The question here is which of 14 crystals of three elements has a density of 9.44 g/cm³, to within 0.20 g/cm³. I calculated the density of the candidates one after another with r2SCAN, using VASP.

The table below gives the known mean atomic mass of every candidate.

```
candidate          mean atomic mass (u)
BeSiN2 (I-42d)                    16.28
SnSbO4 (I-4m2)                    50.74
VSn3O8 (Immm)                     44.59
SrGa3Pd (Cmcm)                    80.64
SiSn6O8 (F-43m)                   57.89
YAl3F12 (Im-3m)                   24.86
TiNbAl6 (Cmmm)                    37.83
K2GeF6 (P-3m1)                    29.42
LiNdHg2 (Heusler)                138.09
ZnSn2Te3 (P-3m1)                 114.27
Zr6NiSn2 (P-62m)                  93.72
In4Cu7Pd (P-3m1)                  84.21
ZnGeN2 (Pna2_1)                   41.51
TaNb4P5 (P-6m2)                   70.74
```

I chose candidates using a trend seen in earlier results for crystals of three elements: those with a higher mean atomic mass mostly also have a higher density.

The search opened with TaNb4P5, which yielded 7.37 g/cm³.

That is too low. Moving to a higher mean atomic mass, I calculated ZnSn2Te3, whose mean atomic mass is 114.27 u, and found 6.50 g/cm³.

With ZnSn2Te3, the value went the wrong way, despite the rule of thumb. I conclude that the mean atomic mass is not all that counts, and I continued with the remaining candidates. With the result too low, I selected LiNdHg2, which has a higher mean atomic mass of 138.09 u. It yielded 9.33 g/cm³.

This crystal is therefore the one I was looking for.